The search is for one of 11 films with (001) faces that contain carbon with a density of states near the Fermi level of 0.13 states/eV per atom, give or take 0.02 states/eV per atom. Each candidate is calculated in turn with r2SCAN in VASP.

We can start from earlier results, which give the following values of mean nearest-neighbour distance for the candidates.

```json
[
  {"candidate": "GeC(001)", "crystal structure": "rock salt", "film": "10.8 Å", "mean nearest-neighbour distance (Å)": 2.138},
  {"candidate": "Nb2VCN2(001)", "crystal structure": "I4/mmm", "film": "13.4 Å", "mean nearest-neighbour distance (Å)": 2.087},
  {"candidate": "LaC2(001)", "crystal structure": "I4/mmm", "film": "16.3 Å", "mean nearest-neighbour distance (Å)": 1.720},
  {"candidate": "Ta2NbC3(001)", "crystal structure": "Cmcm", "film": "4.4 Å", "mean nearest-neighbour distance (Å)": 2.143},
  {"candidate": "Zr2Hf3C5(001)", "crystal structure": "–", "film": "12 Å, Zr at the surface", "mean nearest-neighbour distance (Å)": 2.288},
  {"candidate": "Zn2C(001)", "crystal structure": "P4_2/mnm", "film": "4.9 Å", "mean nearest-neighbour distance (Å)": 1.926},
  {"candidate": "TaC(001)", "crystal structure": "rock salt", "film": "11.1 Å", "mean nearest-neighbour distance (Å)": 2.183},
  {"candidate": "ZrTa2C3(001)", "crystal structure": "I4/mmm", "film": "13.5 Å", "mean nearest-neighbour distance (Å)": 2.198},
  {"candidate": "Hf3Nb2C5(001)", "crystal structure": "–", "film": "12 Å, Nb at the surface", "mean nearest-neighbour distance (Å)": 2.193},
  {"candidate": "TiC(001)", "crystal structure": "rock salt", "film": "12.9 Å", "mean nearest-neighbour distance (Å)": 2.126},
  {"candidate": "TiTa2C3(001)", "crystal structure": "Immm", "film": "18.7 Å", "mean nearest-neighbour distance (Å)": 2.172}
]
```

Among films with (001) faces that contain carbon, a larger mean nearest-neighbour distance has mostly gone together with a lower density of states near the Fermi level in earlier results. That helps decide which candidate to try. Our first calculation, for TiTa2C3(001), gives 0.30 states/eV per atom. That is too high, so the next pick has a larger mean nearest-neighbour distance: Zr2Hf3C5(001), at 2.288 Å. It gives 0.13 states/eV per atom. That settles it: this crystal is the one we were after.